Finding the share of As replaced by Sb that gives AlAs (zinc blende) the wanted maximum zone-centre vibration frequency

The aim is to locate the share of As replaced by Sb for which AlAs (zinc blende) has a maximum zone-centre vibration frequency of 347.90 cm⁻¹, accurate to 2.00 cm⁻¹, and VASP 6.6.1 calculations at the PBEsol level serve this purpose. It should be kept in mind that the available settings are limited to 0, 25, 50, 75 and 100 %.

The first run, at 50 %, gives 366.03 cm⁻¹.
This value is too high, and since a single run cannot show which direction to take, a second run is made at 0 %, giving 383.00 cm⁻¹.
Since the last step led away from the target, the calculation is placed on the other side at 75 % and returns 348.84 cm⁻¹.
Since this meets the target of 347.90 cm⁻¹ within the tolerance, the search ended here, having required three runs in all.